## Identification of a crystal with a specified band gap among crystals that contain arsenic

Among 11 crystals that contain arsenic, a crystal is sought whose band gap is 0.725 eV, to within 0.060 eV. For this purpose the band gap is calculated candidate by candidate with PBE+D3(BJ) using CP2K 2026.2. From earlier calculations, the formation energy is known for each of the candidates. The table below gives these values.

<table>
<tr><th>candidate</th><th>formation energy (eV/atom)</th></tr>
<tr><td>Al3As2P (I-4m2)</td><td>-0.492</td></tr>
<tr><td>As2P5I3 (Cm)</td><td>-0.004</td></tr>
<tr><td>As2P5Br3 (Cm)</td><td>-0.102</td></tr>
<tr><td>AlGa2As3 (P3m1)</td><td>-0.358</td></tr>
<tr><td>AlGaIn2Sb3As (Amm2)</td><td>-0.088</td></tr>
<tr><td>AlB3AsN3 (P3m1)</td><td>-0.754</td></tr>
<tr><td>Al3Ga3Sb3As2P (P31m)</td><td>-0.226</td></tr>
<tr><td>AlGaBiAs (R3m)</td><td>-0.037</td></tr>
<tr><td>AlGaInAs3 (Cm)</td><td>-0.299</td></tr>
<tr><td>MgCdGe2As4 (I-4)</td><td>-0.126</td></tr>
<tr><td>As2O3 (Fdd2)</td><td>-0.983</td></tr>
</table>

In earlier results for crystals that contain arsenic, the band gap mostly falls as the formation energy rises, a higher formation energy going with a smaller band gap. This trend guides the selection.

For the first candidate, MgCdGe2As4, the calculation gives 0.186 eV. This result is too low, so a crystal with a lower formation energy is taken next: AlGaInAs3, with a formation energy of -0.299 eV/atom. It gives 0.492 eV. If the last two results are joined by a straight line, the target corresponds to a formation energy of about -0.431 eV/atom. Among the remaining crystals, Al3As2P, at -0.492 eV/atom, lies nearest. It yields 1.548 eV. A straight line through the last two points meets the target at a formation energy of about -0.342 eV/atom. The candidate nearest to this among those left is AlGa2As3 (-0.358 eV/atom), which gives 0.695 eV. Since this value lies within the tolerance, the crystal is identified as the one that was sought, four runs having been made in all.